Screening films with (010) faces for a target net spin moment per atom

Task: among 11 films with (010) faces, locate one whose net spin moment per atom lies within 0.1 μB of 0.6 μB. Each candidate gets its own PBE calculation in VASP. For each candidate, the density of states near the Fermi level is already known from earlier calculations. The table collects these values.

| candidate | crystal structure | film | DOS within 0.2 eV of the Fermi level (states/eV per atom) |
|---|---|---|---|
| Co5NiRu(010) | Cm | 5.1 Å | 1.446 |
| Co2Si(010) | Pnma | 7.4 Å | 0.933 |
| FeCoB2(010) | Amm2 | 7.2 Å | 0.890 |
| Fe4Ni(010) | Fmmm | 4.0 Å | 1.192 |
| Co3NiCu(010) | Imm2 | 7.1 Å | 1.158 |
| FeCoB(010) | Pbcm | 10.1 Å | 0.953 |
| CoNiPt(010) | Imm2 | 7.3 Å | 1.434 |
| MnRuP2(010) | Pmc2_1 | 12.2 Å | 0.611 |
| CoCuAg(010) | P2_1/m | 6.7 Å | 0.829 |
| TiV3O8(010) | Immm | 9.7 Å | 0.303 |
| TiVO4(010) | Cmmm | 13.2 Å | 0.372 |

Within films with (010) faces, earlier results show that a higher density of states near the Fermi level mostly means a larger net spin moment per atom. The search relies on this rule for these crystals only.

FeCoB2(010) goes first, with a net spin moment per atom of 0.4 μB.

We need a higher value and turn to FeCoB(010), with a higher density of states near the Fermi level of 0.953 states/eV per atom. It returns 1.1 μB.

Too high. We pick Co2Si(010) with a lower density of states near the Fermi level of 0.933 states/eV per atom and obtain 0.6 μB.

This is the crystal we want, and the search ends.